# Which pressure gives BaPbNCl (Pmm2) the wanted mean nearest-neighbour distance

To find the pressure at which the mean nearest-neighbour distance of BaPbNCl (Pmm2) is 2.586 Å, within 0.003 Å, I ran a series of calculations with vdW-DF3-opt1 in Quantum ESPRESSO. The settings open to us are 0, 1.5, 3, 4.5 and 6 GPa, and no other values can be run.

The first setting was 0 GPa, with a result of 2.604 Å. The value so far was too high, and since pressure usually brings the atoms closer together, the next setting had to lie on the side that corrects this. I chose 3 GPa, which gave 2.569 Å. On a straight line through the previous two points the target falls at about 1.5 GPa. Taking the nearest setting, 1.5 GPa, gave 2.586 Å. Since this lies within the tolerance, the search was complete after three runs.